For MnCoPt2 (Pmmm), we look for the strain along [100] under uniaxial stress at which the density comes to 16.01 g/cm³, allowing a deviation of 0.02 g/cm³. Each run uses PBEsol in VASP. Calculations are available only at the following settings: -3.6, -2.4, -1.2 and 0 %.

To start, we try 0 %, which gives 15.71 g/cm³. The value so far is too low. Because stretching a crystal usually lowers its density, the next setting should lie on the side this indicates, so we try −2.4 %. It gives 15.91 g/cm³. Next, a straight line through the two latest points suggests about −3.6 %. The nearest available choice, −3.6 %, yields 16.01 g/cm³. We have reached the target of 16.01 g/cm³ within the tolerance, so we stop.